We search 13 crystals of space group Cm for a band gap of 2.09 eV. The tolerance is 0.20 eV. Candidates are calculated one after the other with PBE in CP2K. Known values of formation energy from earlier calculations:

```
candidate,formation energy (eV/atom)
La3LuO6,-3.3361
Al5GaAsP5,-0.6134
TaAsP,-0.5865
InAlN2,-0.5707
MgZn3CdO5,-1.5452
Ti2SnPb3O9,-1.9721
Hf2SiGeO8,-2.6921
Hf2TiPb3O9,-2.5124
Sc5GaN6,-1.6007
GaNiAgPd,-0.1399
Ba3SrCl4O2,-2.6180
VW2SiGe5,0.0043
Na3LiC2O6,-1.7250
```

The choice follows a trend from earlier results for crystals of space group Cm: where the formation energy is higher, the band gap is mostly smaller. A first calculation, for MgZn3CdO5, gives 0.73 eV. Below the target, the search moves to a lower formation energy and takes Hf2TiPb3O9 (-2.5124 eV/atom). This gives 2.70 eV. A straight line through the last two results puts the target at a formation energy of about -2.2129 eV/atom. Of the remaining candidates, Ti2SnPb3O9 comes nearest, at -1.9721 eV/atom. It gives 2.13 eV. It meets the target within the tolerance. The search ends after three runs.